The task is to determine the share of Cl replaced by Br that brings the mean nearest-neighbour distance of Y2PCl3 (P4/mmm) to 2.709 Å ± 0.005 Å, by calculations with MACE-MPA-0 in MACE 0.3.16. Runs can be performed at 0, 33.3, 66.7 and 100 % and at no other settings.

At 100 %, the starting point, the result is 2.817 Å. A value too high at the extreme setting leaves settings on one side only. Of these, 66.7 % comes next. Its result is 2.800 Å. The target has not yet been reached in this direction, so 0 %, further along, is tried next and gives 2.709 Å. This meets the tolerance. The search is complete.